**Finding a crystal with a set elastic constant C13 among crystals of space group I4/mmm that contain copper**

Which of 12 crystals of space group I4/mmm that contain copper has an elastic constant C13 of 122.8 GPa, within 6.0 GPa? The search answers this by calculating one candidate at a time with PBEsol in VASP. The formation energy of each candidate is known from earlier calculations. The table lists these values.

| candidate | formation energy (eV/atom) |
|---|---|
| KCu2Se2 | −0.53 |
| Hf2Cu | −0.16 |
| CaCu2Si2 | −0.45 |
| CuAgSn | 0.01 |
| Al4CuMo | −0.18 |
| NiCu2Ru | 0.29 |
| TlCu2S2 | −0.29 |
| Al3Cu | −0.04 |
| InNi2Cu | −0.10 |
| TlCu2Se2 | −0.24 |
| ScCu2Si2 | −0.56 |
| Cu2Ir | 0.15 |

Within crystals of space group I4/mmm that contain copper, the elastic constant C13 is mostly higher where the formation energy is higher. This rule from earlier results directs the search.

Candidate 1 is Al3Cu, with an elastic constant C13 of 57.5 GPa. The target is higher than this. A higher formation energy is needed. Cu2Ir, with 0.15 eV/atom, yields 193.9 GPa. A linear estimate from the last two results gives a formation energy of about 0.05 eV/atom. The closest remaining candidate is CuAgSn, with 0.01 eV/atom. Its result is 77.7 GPa. The search ends without a match. The results so far place the wanted formation energy between 0.01 eV/atom and 0.15 eV/atom. None of the untried candidates has a formation energy in that range. The closest result is that of CuAgSn, at 77.7 GPa. The search used three runs in total.